The target is a mean nearest-neighbour distance of 1.904 Å for Ga3InO6 (Cm), with a tolerance of 0.001 Å. The biaxial strain in the (010) plane is varied, and each setting is calculated with GFN1-xTB in tblite. Only the values 0, +1.5, +3 and +4.5 % can be sampled in the calculations.

The first run, at 0 %, gives 1.895 Å. The last value was too low. It is known that stretching a crystal usually moves its atoms apart. This points to +3 % as the next setting. The run gave 1.914 Å. From a straight line through the last two points, the target lies at about +1.4 %. The run at +1.5 % gives 1.904 Å. The result is within the tolerance, so the search stops. In total we made three runs.